Question: at which biaxial strain in the (001) plane does the density of states at the Fermi level of Co3PtSi3Ge (Pm) reach 0.36 states/eV per atom, within 0.01 states/eV per atom? Calculations with PBEsol in GPAW 26.7.0 answer it. Before these calculations, the crystal structures had been relaxed with PBE. Settings are limited to -1.2, 0, +1.2 and +2.4 %.

At 0 %, the first run gives 0.33 states/eV per atom. Too low. One run gives no direction, so the second is at -1.2 %, giving 0.29 states/eV per atom. The linear estimate from the last two runs is about +0.9 %, so the next run is at +1.2 %, the nearest setting: 0.37 states/eV per atom. This is within tolerance of the target, so the search ends.

In order of execution, the runs described above were:

| strain (%) | DOS at the Fermi level (states/eV per atom) |
|---|---|
| 0 | 0.33 |
| -1.2 | 0.29 |
| 1.2 | 0.37 |